The aim is to find, among 11 crystals of two elements, one with a Drude plasma energy of 5.6 eV, within 0.1 eV. Candidates are calculated one by one with AM05 in VASP 6.6.1.

Each candidate's Fermi velocity is already known from earlier calculations, as listed below.

```
candidate   structure  mean Fermi velocity (×10⁵ m/s)
ScAl3      Cu3Au type                            7.20
ScRu        CsCl type                            5.26
AlRh        CsCl type                            5.74
TiN          P6_3/mmc                            4.93
MoP           WC type                            6.40
YAu         CsCl type                            5.99
AlRu        CsCl type                            5.71
AlRe2          I4/mmm                            4.90
AgAu           P4/mmm                           12.02
TaMo2       CdI2 type                            7.37
TaRe2       CdI2 type                            6.25
```

In earlier results for crystals of two elements, Fermi velocity and Drude plasma energy mostly rise together. A candidate with a higher Fermi velocity is therefore expected to have a higher Drude plasma energy.

AlRh comes first. Its Drude plasma energy is 4.9 eV. The result falls short of the target, so a crystal with a higher Fermi velocity follows. MoP, with 6.40 ×10⁵ m/s, gives 5.6 eV. A match. Search finished after two runs.